The density is to be calculated, candidate by candidate, for 13 crystals of space group P6/mmm until one matches 2.8 g/cm³ within 0.4 g/cm³. All runs use PBE in the unnamed code. Each candidate's mean atomic mass, known in advance, is given in the table.

```json
[
  {"candidate": "TaN", "mean atomic mass (u)": 97.5},
  {"candidate": "Si3F4", "mean atomic mass (u)": 22.9},
  {"candidate": "Sr2O", "mean atomic mass (u)": 63.7},
  {"candidate": "In3O", "mean atomic mass (u)": 90.1},
  {"candidate": "Be2Ir", "mean atomic mass (u)": 70.1},
  {"candidate": "FeNi3", "mean atomic mass (u)": 58.0},
  {"candidate": "GeF5", "mean atomic mass (u)": 27.9},
  {"candidate": "Sr3Zn2H", "mean atomic mass (u)": 65.8},
  {"candidate": "Pd3PtSi", "mean atomic mass (u)": 108.5},
  {"candidate": "KTe2Cl", "mean atomic mass (u)": 82.4},
  {"candidate": "MgS5", "mean atomic mass (u)": 30.8},
  {"candidate": "Ta2Al3", "mean atomic mass (u)": 88.6},
  {"candidate": "MgSe3", "mean atomic mass (u)": 65.3}
]
```

Prior data on crystals of space group P6/mmm link a higher mean atomic mass with a higher density in most cases. This relation directs the search. For TaN, the first candidate, the density comes out as 13.8 g/cm³. To lower the result, the search moves to a lower mean atomic mass with Si3F4 (22.9 u), which gives 2.8 g/cm³. The search ends with Si3F4, whose result of 2.8 g/cm³ matches 2.8 g/cm³ after two runs.